# Tuning the density of MnSnO3 (R-3) through the biaxial strain in the (0001) plane

The target for MnSnO3 (R-3) is a density of 6.04 g/cm³, within 0.02 g/cm³. The setting to find is the biaxial strain in the (0001) plane, and PET-OMat-S calculations in UPET are used for it. The choice is limited to -3, -1.5, 0, +1.5 and +3 %. Settings in between can't be run.

A first run at 0 % comes out at 5.84 g/cm³. We are too low at the moment. Since stretching a crystal usually lowers its density, -1.5 % is the sensible next step. It comes out at 5.93 g/cm³. The last two runs, joined by a straight line, point to about -3.3 %. So the next run is at -3 %, the nearest setting available, and it gives 6.03 g/cm³. Good enough. The search is finished.

Here are the runs from this text, listed in order.

```
strain (%)  density (g/cm³)
0                      5.84
-1.5                   5.93
-3                     6.03
```